At what biaxial strain in the (001) plane does the band gap of AlIn3P4 (P-43m) come to 1.42 eV, within 0.02 eV? I answered this with G0W0@PBEsol calculations in VASP. The crystal structures had already been relaxed with r2SCAN before these calculations were done. It should be said that runs could only be carried out at -2.4, -1.2, 0, +1.2 and +2.4 %, and no intermediate settings were considered.

The search began with a run at 0 %, giving 1.73 eV. The value is above the target, but with only one result the direction is unclear, so I tried −2.4 % next, which gives 1.81 eV. The change was in the wrong direction, so the next setting was +2.4 %, on the other side. The result is 1.43 eV. The result is within the tolerance of the target, so the search finished after three runs.